The biaxial strain in the (100) plane at which FeC5O5 (C2/c) reaches a set in-plane stress

This section looks for the biaxial strain in the (100) plane that gives FeC5O5 (C2/c) an in-plane stress of −0.232 GPa, within 0.040 GPa. All runs use HSE06+D3 in VASP 6.6.1. Calculations are available only at -2.4, -1.2, +1.2 and +2.4 %.

At −2.4 %, the first run gives −0.530 GPa.
A result that is too low calls for a change of setting. The change is chosen because more stretching needs more tensile stress. +1.2 % is taken next. It yields 0.196 GPa.
By a straight line through the last two results, the target lies at about −0.9 %. Of the available settings, −1.2 % is nearest. It yields −0.240 GPa.
This is within the tolerance. The search ends here.